## Candidates for a target formation energy among crystals of space group Imma

The task is to find which of 12 crystals of space group Imma has a formation energy of -0.52 eV/atom, within 0.10 eV/atom. Single-candidate runs with LDA in SIESTA are used.

Earlier calculations give the following values of the mean nearest-neighbour distance for the candidates.

```json
[
  {"candidate": "Ge4C", "mean nearest-neighbour distance (Å)": 2.259},
  {"candidate": "AlCuPt", "mean nearest-neighbour distance (Å)": 2.465},
  {"candidate": "ZnCdSiO4", "mean nearest-neighbour distance (Å)": 1.878},
  {"candidate": "AlCuW", "mean nearest-neighbour distance (Å)": 2.509},
  {"candidate": "TiSnTe4", "mean nearest-neighbour distance (Å)": 2.789},
  {"candidate": "ZnCdGeO4", "mean nearest-neighbour distance (Å)": 1.964},
  {"candidate": "ZrVW", "mean nearest-neighbour distance (Å)": 2.753},
  {"candidate": "PdPbO2", "mean nearest-neighbour distance (Å)": 2.092},
  {"candidate": "MgAlGaO4", "mean nearest-neighbour distance (Å)": 1.928},
  {"candidate": "HfVW", "mean nearest-neighbour distance (Å)": 2.730},
  {"candidate": "SrSnO3", "mean nearest-neighbour distance (Å)": 2.138},
  {"candidate": "BaPbO3", "mean nearest-neighbour distance (Å)": 2.269}
]
```

In earlier results for crystals of space group Imma, mean nearest-neighbour distance and formation energy mostly rise together, with a larger mean nearest-neighbour distance corresponding to a higher formation energy. Candidates are chosen accordingly.

First, AlCuW is calculated, giving -0.15 eV/atom.

Above target, so the next choice is AlCuPt, with a smaller mean nearest-neighbour distance of 2.465 Å. It yields -0.49 eV/atom.

This is within the tolerance of the target, so this crystal is the one sought.